The task is to find the pressure at which the density of W (bcc) reaches 19.22 g/cm³, to within 0.03 g/cm³. Calculations with rSCAN in GPAW are used to answer it. For this study, calculations are possible at 0, 4, 8 and 12 GPa and at no other setting.

A first calculation at 8 GPa yields 19.68 g/cm³.

With the current result too high, the search moves to 0 GPa, because pressure raises the density. The new value is 19.21 g/cm³.

That is close enough to the target, and the search stops at this point.

Interpolated between runs, the setting for exactly 19.22 g/cm³ is approximately 0.17 GPa.